Which of 13 crystals that contain silicon has a volume per atom of 14.314 Å³, within 0.300 Å³? The volume per atom is calculated with PBE+D3(BJ) in CP2K 2026.2, one candidate at a time.

The following table gives the known mean atomic mass of every candidate.

```
candidate  structure  mean atomic mass (u)
SiGeC           Imm2                  37.6
ZnSiN2          P3m1                  30.4
SiGeO4        I4_1md                  27.5
SnSiO4          Pmmm                  35.1
Ba3Si       P6_3/mcm                 110.0
Si4GeSnC2         Pm                  41.0
LiSiNO        Pca2_1                  16.3
ZnSiN2           R3m                  30.4
Si4SnC5         P3m1                  29.1
SiGeN2           R3m                  32.2
Si2GeO6         C222                  25.0
Si4GeC3        P-4m2                  27.6
Si3N4         P6_3/m                  20.0
```

The choice is guided by a trend seen in earlier results for crystals that contain silicon: where the mean atomic mass is higher, the volume per atom is mostly larger.

The search begins with SiGeO4, and the result is 8.812 Å³. This is too low, so a crystal with a higher mean atomic mass is taken next: SiGeC, with 37.6 u. It gives 14.290 Å³. This matches the target of 14.314 Å³ within the tolerance. The crystal sought has been found.